Runs with PBEsol in SIESTA 5.4.2 are used to find the pressure at which WMoO6 (P2_1/m) reaches a volume per atom of 13.515 Å³. A deviation of up to 0.050 Å³ is accepted. Calculations are available only at 0, 4, 8 and 12 GPa.

The first run is at 0 GPa. It gives 13.966 Å³. A result that is too high calls for a change of setting. The change is chosen because pressure lowers the volume per atom. 4 GPa is taken next. It yields 13.637 Å³. The last step brought the value closer but not close enough. The search continues to 8 GPa. The result is 13.367 Å³. No setting meets the tolerance. The target of 13.515 Å³ falls between the results for 4 GPa and 8 GPa. These two settings are neighbours. 4 GPa comes closest, at 13.637 Å³. Linear interpolation puts the target at about 5.8 GPa.

For reference, the following table gives every run in the order in which it was made.

\begin{tabular}{lr}
\hline
pressure (GPa) & volume per atom (Å³) \\
\hline
0 & 13.966 \\
4 & 13.637 \\
8 & 13.367 \\
\hline
\end{tabular}